For IrPbAsP (P3m1), the question was at which biaxial strain in the (0001) plane its volume per atom would equal 25.582 Å³, to within 0.060 Å³. Runs with r2SCAN in VASP 6.6.1 were made to answer it. Only the settings -2, -1, 0, +1 and +2 % were available for the runs.

The first value obtained, at +1 %, was 25.424 Å³.

The value so far was too low. Since stretching a crystal usually gives it more volume, the next run used +2 %, which gave 25.724 Å³.

For +1 % and +2 %, two neighbouring settings, the results enclosed the target of 25.582 Å³ without either coming within the tolerance. I therefore recorded +2 % as the closest, with 25.724 Å³. Along a straight line between the two results, the target was reached at about +1.5 %.